**Finding the biaxial strain in the (100) plane that gives In2Ni3Bi2 (C2/m) a chosen density of states near the Fermi level**

Our question: at what biaxial strain in the (100) plane does the density of states near the Fermi level of In2Ni3Bi2 (C2/m) reach 0.53 states/eV per atom, within 0.01 states/eV per atom? We answer it with AM05 calculations in Quantum ESPRESSO. The crystal structures were relaxed beforehand, with r2SCAN. The available settings are 0, +1.5, +3 and +4.5 %. No values in between can be computed here.

We start at 0 %. The result is 0.50 states/eV per atom.

The first run sat at the edge of the available settings. Its result was too low, so every remaining candidate lies on one side. We try +1.5 % and get 0.53 states/eV per atom. The result lies within the tolerance. The search is over after two runs.